Screening films with (111) faces by ionisation energy

The question is which of 16 films with (111) faces has an ionisation energy of 7.8 eV, to within 0.2 eV. The ionisation energy is calculated for one candidate at a time with GPAW at the HSE06@PBE level. Structural relaxation had been carried out in advance with r2SCAN. The band gap of every candidate is already known from previous calculations. The values are as follows.

```
candidate      crystal structure             film  band gap (eV)
K2PtBr6(111)               Fm-3m           12.2 Å           2.34
SrF2(111)               fluorite           16.6 Å           8.46
Cs2ZrI6(111)               Fm-3m           13.3 Å           3.15
Rb2SnBr6(111)              Fm-3m           12.3 Å           2.57
Cs2PtI6(111)               Fm-3m           13.0 Å           1.53
K2S(111)            antifluorite           17.0 Å           2.97
Si(111)                  diamond  9.4 Å, H-capped           1.73
Li2Se(111)          antifluorite           17.4 Å           3.99
Rb2S(111)           antifluorite            4.5 Å           2.47
Ca2Si(111)          antifluorite            4.1 Å           0.98
CdF2(111)               fluorite            6.2 Å           5.31
Mg2Ge(111)          antifluorite           11.0 Å           0.96
Cs2SeBr6(111)              Fm-3m           18.5 Å           2.78
Mg3P2(111)                 Pn-3m            3.5 Å           2.06
BaCl2(111)              fluorite            8.4 Å           6.61
Cs2SnCl6(111)              Fm-3m           17.9 Å           4.14
```

The choice is guided by earlier results for films with (111) faces, in which the ionisation energy is mostly higher where the band gap is larger.

First in line is Mg2Ge(111), with a calculated ionisation energy of 3.5 eV.

The value lies below the target, and CdF2(111), whose band gap of 5.31 eV is larger, is tried next. The result is 9.9 eV.

The two most recent results, taken as lying on a straight line, indicate a band gap of approximately 3.88 eV. Li2Se(111), with 3.99 eV, is closest to this and yields 5.1 eV.

Of the candidates not yet calculated, Cs2SnCl6(111), with a band gap of 4.14 eV, lies nearest to the linear estimate of 4.73 eV. It gives 7.8 eV.

The target of 7.8 eV is matched to within the tolerance, and the search among the crystals stops here.